Using Quantum ESPRESSO 7.5 with PBEsol, we search for the strain along [001] under uniaxial stress giving La2Zr2O7 (Fd-3m) a minimum direct gap of 3.82 eV, within 0.01 eV. We can run at -2.4, -1.6, -0.8 and 0 % only.

We start at -2.4 % and obtain 3.71 eV. Starting from an extreme setting left just one direction open once the first value proved too low. Next in line is -0.8 %, which yields 3.82 eV. That is close enough to the target of 3.82 eV, and the search stops here.